Using PBE in VASP, I calculate the density of 10 crystals that contain hafnium one at a time until one gives 10.65 g/cm³ within 0.30 g/cm³. I already have the mean atomic mass for every candidate, as listed here.

```
candidate	structure	mean atomic mass (u)
Hf4CN	P2/c	123.33
Zr3HfTi2N6	Amm2	52.66
Hf3C3N8	Imm2	48.83
BaHfSnPbO6	I-4	73.77
Hf2Mo2C3	R3m	83.56
Zr2Hf2Ni7Ge6	Fmmm	81.53
HfSnSO3	Cm	62.88
HfSn3F10	Pmmm	51.76
Hf2WC3	I4/mmm	96.14
HfTiNb2O8	C222	45.01
```

Earlier results for crystals that contain hafnium show that those with a higher mean atomic mass mostly have a higher density. I used this to choose among the candidates.

The first candidate is Zr3HfTi2N6, with a density of 7.70 g/cm³. Too low, so next comes Zr2Hf2Ni7Ge6 with a higher mean atomic mass of 81.53 u, giving 9.21 g/cm³. That is too low, so I take a crystal with a higher mean atomic mass next: Hf2WC3, with 96.14 u. It gives 13.61 g/cm³. Drawing a straight line through the last two results, I expect the target at a mean atomic mass of about 86.31 u. Hf2Mo2C3, with 83.56 u, is nearest and gives 10.86 g/cm³. It matches the target of 10.65 g/cm³, so the search ends with this crystal.